We want the pressure that brings the lattice parameter a of KAuSeO6 (P312) to 5.03 Å, with a tolerance of 0.01 Å. To find it, we run calculations with PBEsol+D3 in GPAW 26.7.0 at several settings. For this exercise, a calculation can be done at 0, 4, 8 and 12 GPa, but not in between or beyond these values.

Run one is at 8 GPa and yields 5.01 Å.

So far the result is too low. Here it helps that pressure usually shortens the lattice parameters. Following that, we move to 4 GPa, which gives 5.03 Å. That is within the tolerance of the target, so no further runs are needed.